This section determines the biaxial strain in the (010) plane at which the maximum atomic spin moment of Ti3Cr2N5 (C2/m) reaches 1.873 μB, within 0.007 μB. The question is answered by calculations with PBEsol in Quantum ESPRESSO. The set of permitted settings comprises -0.8, 0, +0.8 and +1.6 % and nothing beyond these.

A first calculation is carried out at 0 % and returns 1.820 μB. The result lies below the target. Since one run alone does not show which way to go, a further calculation follows at +1.6 %. It yields 1.909 μB.

A straight line fitted to the last two values meets the target at approximately +0.95 %. The run at +0.8 %, the setting closest to this estimate, returns 1.869 μB. The target of 1.873 μB is met at +0.8 %, where the result is 1.869 μB. In all, three runs were made.

The complete set of runs is given in the table below, in chronological order.

| strain (%) | max. spin moment of an atom (μB) |
|---|---|
| 0 | 1.820 |
| 1.6 | 1.909 |
| 0.8 | 1.869 |